## Identification of a crystal with the required work function among films that contain silicon

Which of 9 films that contain silicon has a work function of 4.195 eV, within 0.020 eV? Candidates are calculated one after another with PBE in GPAW.

Earlier calculations give the following values of mean nearest-neighbour distance for the candidates.

```
candidate       crystal structure                    film  mean nearest-neighbour distance (Å)
PdSi(001)                  P4/nmm                  15.1 Å                                2.468
ZrBeSi(11-20)            P6_3/mmc                   3.7 Å                                2.349
TiTaSi4(010)               P2_1/m                   3.6 Å                                2.464
Ta2Si(101)                 I4/mcm                   7.9 Å                                2.587
BaCaSi4(11-20)                  –  8 Å, Ba at the surface                                2.628
CoMoSi(110)          half-Heusler                   3.9 Å                                2.270
PdRuSi4(11-20)               R-3m                   6.1 Å                                2.426
Rh2SiGe(100)               Pmn2_1                   6.4 Å                                2.379
TiVSi4(010)                P2_1/m                   5.3 Å                                2.465
```

Among films that contain silicon, a larger mean nearest-neighbour distance has mostly been found together with a smaller work function in earlier calculations, and the search is guided accordingly. The first candidate is TiTaSi4(010), with a work function of 4.384 eV. The result is too high. TiVSi4(010), whose mean nearest-neighbour distance is larger at 2.465 Å, follows and gives 4.559 eV. TiVSi4(010) does not follow the rule of thumb, as its result moved away from the target. The mean nearest-neighbour distance thus does not account for everything, and the search is continued. Since the value is too high, Ta2Si(101) is calculated next for its larger mean nearest-neighbour distance of 2.587 Å. The result is 4.036 eV. This is too low, so a crystal with a smaller mean nearest-neighbour distance is taken next: PdSi(001), with 2.468 Å. It gives 4.212 eV. The crystal sought is thus identified after four runs.